This search concerned the share of Te replaced by S needed for SiSbTe3 (R-3) to reach a median optical transition energy of 2.66 eV, within 0.08 eV. The median optical transition energy was calculated with rev-vdW-DF2 (shifted to the HSEsol gap), using VASP. Only the settings 0, 33.3, 50, 83.3 and 100 % were available for the runs.

The search began at 50 %, which gave 3.24 eV. The value was too high. Since one run alone did not show which way to go, a second run followed at 100 %, giving 4.22 eV. A linear estimate from the last two runs put the target at about 20 %, so the next run was made at the nearest available setting, 33.3 %. It gave 3.03 eV. Drawing a straight line through the last two results placed the target near 13 %. The closest setting available was 0 %, and it gave 2.67 eV. Since this fell within the tolerance, the search stopped after four runs.

The table below collects every run from this section, in the order in which they were performed.

| share replaced (%) | median optical transition energy (eV) |
|---|---|
| 50 | 3.24 |
| 100 | 4.22 |
| 33.3 | 3.03 |
| 0 | 2.67 |